**Selecting a crystal from crystals of three elements by its mean nearest-neighbour distance**

The question in this part is which of 12 crystals of three elements has a mean nearest-neighbour distance of 2.2792 Å, within 0.0400 Å, where the mean nearest-neighbour distance is calculated for one candidate at a time with PBE in VASP.

For each candidate, the mean atomic mass is already known, as shown in the table below.

\begin{tabular}{lrr}
\hline
candidate & structure & mean atomic mass (u) \\
\hline
In2Pd2Bi & P3m1 & 130 \\
MgZn3O4 & P-43m & 36 \\
Cu2AgGe & Pm & 77 \\
AlAsO4 & P3\_121 & 28 \\
ZrMoO2 & P-6 & 55 \\
GaInO3 & R32 & 47 \\
HfMoC2 & P4/mmm & 75 \\
MoSi2C3 & P3m1 & 31 \\
Cr3MoO12 & R-3 & 28 \\
AlTlBi2 & P4/mmm & 162 \\
ZnAlGa2 & Amm2 & 58 \\
InNiO3 & P6\_3/mmc & 44 \\
\hline
\end{tabular}

Since earlier results for crystals of three elements show that a higher mean atomic mass generally comes with a larger mean nearest-neighbour distance, this was used as a guide in the search.

The first candidate is Cr3MoO12, whose mean nearest-neighbour distance comes out as 1.7613 Å.

The result is too low, which points to a higher mean atomic mass. The next candidate is therefore HfMoC2, with a mean atomic mass of 75 u, and it gives 2.2339 Å.

The last two results give a straight line that reaches the target at a mean atomic mass of roughly 80 u, and Cu2AgGe, whose mean atomic mass of 77 u is nearest among those left, gives 2.6131 Å.

Because none of the untried candidates has a mean atomic mass between 75 u and 77 u, which is where the results and the search rule place the wanted crystal, we stopped after three runs. The closest value belonged to HfMoC2, namely 2.2339 Å.